Which of 14 crystals of space group P2/m has a formation energy of −0.79 eV/atom, within 0.06 eV/atom, was determined by calculating the formation energy of the candidates one by one with r2SCAN+D3(BJ) in the unnamed plane-wave code. Earlier calculations provide the volume per atom for every candidate. These values are given below.

| candidate | volume per atom (Å³) |
|---|---|
| Bi4Te4SeS | 32.40 |
| TaPtTe4 | 27.51 |
| SnSeS | 24.70 |
| HfSeS | 23.86 |
| PtSnSe2S2 | 22.57 |
| Sb4Se3S3 | 26.14 |
| NbSnS4 | 21.81 |
| HfTiSe2S2 | 22.15 |
| BiSbSe2S | 27.08 |
| Sb4Te3S3 | 28.48 |
| TiSeS | 20.47 |
| SiSeS | 19.86 |
| ScTaSb2Cl2 | 23.97 |
| ZrHf2TiS8 | 21.67 |

Among crystals of space group P2/m, a larger volume per atom has been found in earlier results to go mostly with a higher formation energy, and the selection was guided accordingly. A value of −0.28 eV/atom was obtained for the first candidate, Sb4Se3S3. As the value was too high, HfSeS was taken next because of its smaller volume per atom of 23.86 Å³. A value of −1.72 eV/atom was obtained. A straight line through the last two results put the target at a volume per atom of about 25.33 Å³. Of the candidates left, SnSeS came nearest, at 24.70 Å³, and gave −0.51 eV/atom. According to a linear estimate, the target corresponded to a volume per atom of about 24.51 Å³. The next candidate was ScTaSb2Cl2 (23.97 Å³), which gave −0.78 eV/atom. Since this result lies within the tolerance, the search was concluded with this crystal.